We searched for the thickness of a film with (10-10) faces that brings the ionisation energy of GaSb (wurtzite) to 4.67 eV within 0.02 eV, using r2SCAN in GPAW 26.7.0. The possible settings are 3.7, 7.5, 11.2 and 14.9 Å, and no others.

First result: 5.18 eV, at 3.7 Å.

With the first run at an extreme setting and its value too high, the search can only continue to one side. 7.5 Å gives 4.78 eV.

The last step went the right way but not far enough, so the next run is at 11.2 Å. It gives 4.70 eV.

The step helped but fell short. A run further on, at 14.9 Å, gives 4.66 eV.

The result is within tolerance, which ends the search after four runs.